## Finding the wanted bulk modulus among crystals with the rutile structure

I search 12 crystals with the rutile structure for a bulk modulus of 121 GPa, within 4 GPa. Each candidate gets its own r2SCAN calculation in the unnamed code.

We already have the mean nearest-neighbour distance for every candidate from earlier calculations. They are:

```
candidate,mean nearest-neighbour distance (Å)
RuO2,1.934
VO2,1.910
WO2,1.964
NbO2,2.007
TiO2,1.948
IrO2,1.958
Ti2N,2.072
SiO2,1.760
CoGe2,2.281
SnO2,2.059
GeO2,1.877
HfO2,2.087
```

Earlier results for crystals with the rutile structure show that those with a larger mean nearest-neighbour distance mostly have a lower bulk modulus, and I use that to guide the choice.

First comes Ti2N. Its bulk modulus is 217 GPa.

Too high, so I move to a larger mean nearest-neighbour distance. CoGe2 has 2.281 Å and comes out at 120 GPa.

This meets the target 121 GPa within the tolerance, and the search ends with this crystal.